Biaxial strain in the (001) plane that gives TaNb6 (I4/mmm) the wanted density

At which biaxial strain in the (001) plane does the density of TaNb6 (I4/mmm) come to 9.513 g/cm³? The answer is found by calculations with MACE-MPA-0 in MACE. A deviation of up to 0.010 g/cm³ is accepted. The available settings are limited to 0, +0.8, +1.6 and +2.4 %.

The starting setting is 0 %. The calculated value there is 9.583 g/cm³. The current value is too high. It is known that stretching a crystal usually lowers its density. The search therefore moves to +0.8 %, which gives 9.513 g/cm³. This meets the tolerance. The workflow ends the search.